## Effect of biaxial strain in the (0001) plane on the density of AlGa3O6 (R3), with a target value in view

The aim is to find the biaxial strain in the (0001) plane at which AlGa3O6 (R3) has a density of 5.619 g/cm³, to within 0.010 g/cm³. I use PBEsol in VASP. The settings I can compute are limited to 0, +1, +2 and +3 %.

My first run is at +1 %. It gives 5.773 g/cm³.

My current result is too high, and stretching a crystal usually lowers its density. I therefore chose +2 % and obtained 5.699 g/cm³.

Drawing a straight line through the last two results puts the target near +3.1 %. At +3 %, the nearest setting, I obtain 5.625 g/cm³.

This meets the target within the tolerance, which ends the search after three runs.